## CaGeH2O4 (I-42d): search over pressure for a target mean nearest-neighbour distance

Task: find the pressure at which the mean nearest-neighbour distance of CaGeH2O4 (I-42d) reached 1.4275 Å, within 0.0010 Å. Calculations were run with CHGNet 0.3.0 in the chgnet package. The runs were limited to 0, 3, 6 and 9 GPa. No other settings were possible.

Run 1 was made at 0 GPa and gave 1.4461 Å. Result too high. Because pressure usually brings the atoms closer together, the search moved to 6 GPa, which returned 1.4277 Å. The search ended here, since the result was inside the tolerance. Total: two runs.